The effective electron mass of crystals of space group R3m that contain tin: a search for a given value

Among 8 crystals of space group R3m that contain tin, a crystal with an effective electron mass of 0.986 mₑ within 0.030 mₑ is sought. The candidates are calculated one after another with PBE in CP2K 2026.2. Prior to these calculations, the structures were relaxed with PBEsol.

Earlier calculations provide the minimum direct gap for each candidate, as summarized below.

<table>
<tr><th>candidate</th><th>minimum direct gap (eV)</th></tr>
<tr><td>Si7SnC8</td><td>2.389</td></tr>
<tr><td>Zr2CoAuSn2</td><td>0.966</td></tr>
<tr><td>TiSnPb2O6</td><td>2.592</td></tr>
<tr><td>Si6SnC7</td><td>2.409</td></tr>
<tr><td>Ti2NiPtSn2</td><td>1.040</td></tr>
<tr><td>Hf2NiPtSn2</td><td>1.155</td></tr>
<tr><td>Zr2AuRhSn2</td><td>1.172</td></tr>
<tr><td>Zr2NiPtSn2</td><td>1.074</td></tr>
</table>

In earlier results for crystals of space group R3m that contain tin, crystals with a larger minimum direct gap were mostly found to have a smaller effective electron mass, and this was taken into account in choosing the next candidate. Calculation of Ti2NiPtSn2 as the first candidate yields 1.485 mₑ. The result lies above the target. Accordingly, Si7SnC8, whose minimum direct gap of 2.389 eV is larger, is calculated next and gives 0.452 mₑ. The value is too low, and Zr2AuRhSn2, having a smaller minimum direct gap of 1.172 eV, is therefore examined. It gives 1.002 mₑ. This crystal is therefore the one that was sought, and the search was concluded after three runs.